A formation energy of −0.766 eV/atom, within 0.050 eV/atom, is the target for a search among 13 crystals that contain sulfur. The calculations use rVV10 in VASP, one candidate after another.

The following table lists the volume per atom for every candidate, taken from earlier calculations.

```
candidate    structure  volume per atom (Å³)
HgS             P3_221                25.284
Zr3SeS5             R3                23.650
InBi2SbS6          R3m                25.431
NbWS4            P-6m2                19.282
GeS        zinc blende                28.524
NbMoSe3S          Pmm2                21.433
Ta3VSe2S6         P3m1                20.391
GeSnS2          Pmn2_1                24.025
LiAlS2           I-42d                19.928
HfSnSe2S2         P3m1                24.864
HfVS4            P-3m1                20.390
Hg2SeS          P4/mmm                23.832
CdSnS2            P4mm                25.653
```

Among crystals that contain sulfur, a larger volume per atom has mostly gone with a higher formation energy in earlier results, and the search uses this as a guide.

First comes CdSnS2. Its formation energy is −0.386 eV/atom.

To lower the result, a crystal with a smaller volume per atom is taken: Hg2SeS (23.832 Å³). Its result is −0.038 eV/atom.

The rule of thumb fails for Hg2SeS, whose result moved away from the target. The volume per atom does not settle the matter alone. To lower the result, a crystal with a smaller volume per atom is taken: LiAlS2 (19.928 Å³). Its result is −1.444 eV/atom.

A straight line through the two latest results gives about 21.811 Å³ for the volume per atom. The nearest candidate left, NbMoSe3S at 21.433 Å³, gives −0.777 eV/atom.

This is the crystal that was looked for, and the search stops here.